# The mean nearest-neighbour distance of ZrO2 (fluorite) as a function of pressure

The question here: at what pressure does the mean nearest-neighbour distance of ZrO2 (fluorite) reach 2.1689 Å, within 0.0020 Å? We answer it with PET-OMAD-S calculations in UPET 0.3.1. Calculations can be done at 0, 4, 8, 12 and 16 GPa and at no other settings.

A first run at 0 GPa comes out at 2.1917 Å. We are too high at the moment. Recall that pressure usually brings the atoms closer together. Following that, we try 8 GPa next, which gives 2.1698 Å. This is within the tolerance, and no further runs are needed.